Let me now determine at which strain along [100] under uniaxial stress the density of WMoTe4 (P2_1/m) equals 8.922 g/cm³ to within 0.008 g/cm³. I calculate it with PBE+D3(BJ), running GPAW. For this question I work with the settings 0, +1.2, +2.4 and +3.6 % only, because those are the ones at which a run can be done.

At 0 % I obtain 9.015 g/cm³.
Since the value is too high and stretching a crystal usually lowers its density, I shift to +2.4 %. The result there is 8.943 g/cm³.
A linear estimate based on the last two runs points to about +3.1 %. At +3.6 %, the nearest available setting, the result is 8.905 g/cm³.
Between +2.4 % and +3.6 % there is no further setting to try, and the target 8.922 g/cm³ lies between their results. Neither result is within the tolerance. I take +3.6 % as the closest, giving 8.905 g/cm³, and estimate by a straight line that +3.1 % would hit the target.